The target is a density of 6.54 g/cm³ ± 0.02 g/cm³ for Ta2MoO8 (Cmm2). The pressure is varied, and each setting is evaluated with r2SCAN in VASP 6.6.1. Of all conceivable settings, runs are possible only at 0, 5, 10 and 15 GPa.

Starting at 10 GPa gave 6.66 g/cm³. Because pressure raises the density, a result that is too high indicates on which side the next setting lies. 5 GPa was therefore run, giving 6.53 g/cm³. This is within the tolerance of the target, and the search was ended after two runs.